Finding a crystal with a target basal-plane thermal expansion coefficient at 300 K among crystals that contain niobium

We have 12 crystals that contain niobium and want one with a basal-plane thermal expansion coefficient at 300 K of 7.7 ×10⁻⁶/K, give or take 0.1 ×10⁻⁶/K. Each candidate gets its own PBEsol calculation in VASP 6.6.1.

The following table collects the shear modulus of each candidate, as known from earlier calculations.

| candidate | structure | shear modulus (GPa) |
|---|---|---|
| NbAl | I4_1/amd | 61 |
| LiNbS2 | P6_3/mmc | 63 |
| NbVN2 | P-6m2 | 237 |
| Ta3NbC4 | P4/mmm | 215 |
| LiNbO2 | P6_3/mmc | 110 |
| TiNbC2 | P-6m2 | 81 |
| KNbO2 | P6_3/mmc | 97 |
| NbC | WC type | 106 |
| NaNbS2 | P6_3/mmc | 53 |
| KNbS2 | P6_3/mmc | 50 |
| NbMo3 | P4/mmm | 112 |
| TaNbB2 | P4/mmm | 170 |

In earlier results for crystals that contain niobium, candidates whose shear modulus is higher mostly have a basal-plane thermal expansion coefficient at 300 K that is smaller. This guides which one the search tries.

NbVN2 goes first, with a basal-plane thermal expansion coefficient at 300 K of 5.0 ×10⁻⁶/K.

That is too low, so we pick a crystal with a lower shear modulus: TaNbB2, with 170 GPa. It gives 4.5 ×10⁻⁶/K.

Against expectation, TaNbB2 takes the result further from the target. The shear modulus clearly does not settle everything, and the search goes on. Since the value lies below the target, we choose NbAl for its lower shear modulus, 61 GPa. Its result is 8.6 ×10⁻⁶/K.

On a straight line, the target sits at a shear modulus around 85 GPa. We pick TiNbC2, whose shear modulus of 81 GPa comes closest, and obtain 2.8 ×10⁻⁶/K.

The last two results, joined by a straight line, suggest a shear modulus of about 64 GPa. Among those left, LiNbS2 (63 GPa) fits best. Its result is 7.8 ×10⁻⁶/K.

With that, the search finds its crystal and ends.